Mean nearest-neighbour distance of Zr (hcp) as a function of thickness of a film with (10-10) faces

The search determines the thickness of a film with (10-10) faces at which the mean nearest-neighbour distance of Zr (hcp) reaches 3.1500 Å to within 0.0020 Å, using MEAM calculations in LAMMPS. Results are available solely for 8.3, 11, 13.8 and 16.5 Å.

At 8.3 Å the result is 3.0293 Å.

Since the result at the extreme setting was already too low, the search continues on the one remaining side with 11 Å, which gives 3.1407 Å.

Going further in the same direction, the run at 16.5 Å gives 3.1501 Å.

This meets the target within the tolerance and concludes the search.

A complete list of the runs, in the order made, follows.

```
thickness (Å)  mean nearest-neighbour distance (Å)
8.3                                         3.0293
11                                          3.1407
16.5                                        3.1501
```